At which share of Se replaced by Te does the mean nearest-neighbour distance of Cd2SeS (P3m1) reach 2.640 Å, within 0.002 Å? We answer this with PBE calculations in GPAW. We can only run the calculation at 0, 33.3, 66.7 and 100 %. No other settings are available.

We begin with 66.7 % and obtain 2.624 Å.

The value is too low. We do not yet know the direction, so a second run is made at 33.3 %. The result is 2.608 Å.

The last step went the wrong way. So we go to the other side, to 100 %. It gives 2.639 Å.

This meets the target. The search is over after three runs.

The next table gives every run from this text, from first to last.

\begin{tabular}{lr}
\hline
share replaced (\%) & mean nearest-neighbour distance (Å) \\
\hline
66.7 & 2.624 \\
33.3 & 2.608 \\
100 & 2.639 \\
\hline
\end{tabular}